Lattice parameter c of YAlO3 (P3m1) as a function of pressure

At which pressure does the lattice parameter c of YAlO3 (P3m1) come to 5.95 Å, within 0.02 Å? I used PBEsol calculations in GPAW to find out. The answer has to come from runs at 0, 2, 4 and 6 GPa, as I cannot run at any other setting.

The first run, at 0 GPa, gives 6.19 Å.

So far the value is too high. Since pressure usually shortens the lattice parameters, I moved to 2 GPa, which gives 6.06 Å.

Drawing a straight line through the last two points puts the target at about 3.7 GPa. At 4 GPa, the closest available setting, the result is 5.95 Å.

The result meets the target of 5.95 Å within the tolerance, so the search ends after three runs.

For reference, I give every run in the table below, in the order of calculation.

\begin{tabular}{lr}
\hline
pressure (GPa) & c (Å) \\
\hline
0 & 6.19 \\
2 & 6.06 \\
4 & 5.95 \\
\hline
\end{tabular}